Finding the share of In replaced by Ga that gives In2AsP (Pmn2_1) a wanted longitudinal speed of sound

The aim is to find the share of In replaced by Ga at which In2AsP (Pmn2_1) has a longitudinal speed of sound of 4.80 km/s, to within 0.05 km/s. Runs are made with PBEsol in the unnamed plane-wave code. The calculations are limited to 0, 25, 50, 75 and 100 %, and no other settings are possible.

The first run, at 100 %, gives 5.41 km/s.

First run: extreme setting, value too high. Only the settings on one side remain, so 50 % comes next. Result: 4.80 km/s.

Since this lies within the tolerance, the setting is accepted and the search ends.